The question here is at which share of F replaced by Cl the effective electron mass of Cs2PtF6 (Fm-3m) reaches 1.42 mₑ, within 0.10 mₑ. Calculations with r2SCAN+SOC in the unnamed code are used to answer it. Runs are possible at 0, 16.7, 83.3 and 100 % and at no other setting.

We start at 83.3 %, which gives 1.11 mₑ. This is too low, and one run alone does not show which way to go, so a second run is made at 100 %. It gives 0.95 mₑ.

The value moved away from the target, so the search continues on the other side, at 0 %. It gives 2.73 mₑ. Because the target lies between the values found at 0 % and 83.3 %, the setting 16.7 % in between is tried. It gives 1.85 mₑ. Between 16.7 % and 83.3 %, two adjacent settings, the result passes through 1.42 mₑ, yet neither setting lands within the tolerance. The closest result is 1.11 mₑ, from 83.3 %. A linear estimate places 1.42 mₑ at roughly 55 %.